The biaxial strain in the (010) plane is adjusted until the strain normal to the plane of HfVO4 (Pc) lies within 0.20 % of 1.67 %. Each run uses PBEsol as implemented in the unnamed plane-wave code. Each calculation must use one of the settings -1.5, -0.75, +0.75 and +1.5 %. Settings outside this list are not available.

Starting at +0.75 %, the calculation returns -0.84 %.

The last result was too low. The correction follows from the fact that a crystal that is stretched in a plane usually gets thinner across it. The next run was made at -1.5 %. This gave 1.73 %.

The target was 1.67 %, and this result lies within the tolerance. The search therefore ends.